This exercise finds the thickness of a film with (001) faces giving CO2 (P4_12_12) a minimum direct gap of 5.685 eV, within 0.004 eV. All runs are LDA calculations in Quantum ESPRESSO. The crystal structures were relaxed with PBE before these calculations. Only the settings 4.2, 8.5, 12.7 and 16.9 Å are available for runs.

The search begins at 4.2 Å, with a result of 5.222 eV.

The first result, taken at an end of the range, was too low. This leaves only one direction open. Running with 12.7 Å gives 5.676 eV.

Still on the same side of the target, we go on to 16.9 Å. This gives 5.685 eV.

This falls within the tolerance. The search is complete after three runs.